Biaxial strain in the (001) plane as a control parameter for the density of GaSb (zinc blende)

The density of GaSb (zinc blende) was calculated with GPAW at the PBEsol level for several values of the biaxial strain in the (001) plane, until a value of 5.63 g/cm³ was reached within 0.01 g/cm³. No runs are possible at settings other than -2, -1, 0, +1 and +2 %.

A value of 5.57 g/cm³ resulted from the initial run at 0 %. The value obtained so far was too low. Since stretching a crystal usually lowers its density, the search moved to -2 %, which gave 5.70 g/cm³. A linear estimate based on the last two results places the target near -0.9 %. The closest available setting is -1 %, at which 5.63 g/cm³ was obtained. The deviation from the target of 5.63 g/cm³ is smaller than the tolerance, and the search was stopped at this point.